**Screening crystals of three elements by density**

Which of 10 crystals of three elements has a density of 7.5 g/cm³, within 0.2 g/cm³? We calculate the density for one candidate at a time, using PBEsol in VASP.

The mean atomic mass is already known for every candidate. It is listed below.

```
candidate         mean atomic mass (u)
CaTeO3 (P2_1/m)                   43.1
Y3GaN4 (Pm-3m)                    49.1
SrHfO3 (P4mm)                     62.8
Co3Pd3Si2 (Pmmm)                  69.0
SrNbO3 (Imma)                     45.7
CuPdSn2 (R3)                     101.8
GaPt2Bi (Pmmn)                   167.2
SiGePb (Imma)                    102.6
TaVGe2 (Pmm2)                     94.3
TiAl2Cu (Pmn2_1)                  41.3
```

A trend from earlier results guides the choice. Among crystals of three elements, those whose mean atomic mass is higher mostly have a density that is higher.

Our first calculation is for CaTeO3. The density is 4.7 g/cm³.

We are below the target, so the next crystal should have a higher mean atomic mass. Co3Pd3Si2 fits, with 69.0 u, and gives 9.4 g/cm³.

Drawing a straight line through the last two results, we expect the target near a mean atomic mass of 58.5 u. The closest remaining candidate is SrHfO3 at 62.8 u, and it gives 7.6 g/cm³.

That is close enough to 7.5 g/cm³, and the search ends with this crystal.